### Candidates among crystals that contain gallium for a set elastic constant C44

PBE calculations in VASP 6.6.1 are run on 11 crystals that contain gallium, one at a time, until one shows an elastic constant C44 of 63.9 GPa within 2.0 GPa. Known formation energies from earlier calculations, one per candidate:

```
candidate	structure	formation energy (eV/atom)
AlGaIn2N4	P3m1	-0.317
GaAlAs2	R3m	-0.416
GaP	zinc blende	-0.423
AlGa2N3	P3m1	-0.775
GaAgO2	P3m1	-0.938
GaBi	P4/mmm	0.084
Al2GaIn2As5	R3m	-0.332
Ga5SbAs2P2	R3m	-0.295
Ga3AlAs4	P-43m	-0.381
AlGaIn2P4	P-4m2	-0.359
ScGaO3	R32	-2.629
```

Earlier results for crystals that contain gallium show that those with a higher formation energy mostly have a lower elastic constant C44. This guides the choice.

1. The first candidate is AlGaIn2P4, with an elastic constant C44 of 49.7 GPa.
2. To raise the value, the next choice has a lower formation energy: AlGa2N3, with -0.775 eV/atom, giving 93.0 GPa.
3. Drawing a straight line through the last two points gives a formation energy of about -0.495 eV/atom for the target. GaP, with -0.423 eV/atom, is the nearest remaining candidate and gives 64.4 GPa.

The result meets the target, so this crystal ends the search.